Target for this search: an effective hole mass of 0.50 mₑ, within 0.01 mₑ, among 8 crystals that contain sulfur. Candidates are calculated in turn with PBE+D3(BJ) in GPAW with local orbitals. From earlier calculations, minimum direct gap is already known for each candidate:

```
candidate,minimum direct gap (eV)
SnSeS (P2_1/m),0.921
In2SeS (R3m),0.548
Sb2Te2S (R3m),0.508
GaIn3Se2S2 (P3m1),0.576
SnSeS (P1),0.978
Sb2TeSeS (R3m),0.485
GaInS2 (P3m1),0.922
GaS (P-6m2),1.604
```

Among crystals that contain sulfur, a larger minimum direct gap has mostly gone with a larger effective hole mass in earlier results, and the choice here follows this.

1. The first candidate is SnSeS (P1), with an effective hole mass of 0.62 mₑ.
2. Since the result is too high, GaIn3Se2S2 is chosen next for its smaller minimum direct gap of 0.576 eV, and it gives 0.19 mₑ.
3. Joining the last two results by a straight line gives a minimum direct gap of about 0.866 eV. SnSeS (P2_1/m), with 0.921 eV, is nearest among those left and yields 0.50 mₑ.

Being within the tolerance, this crystal concludes the search.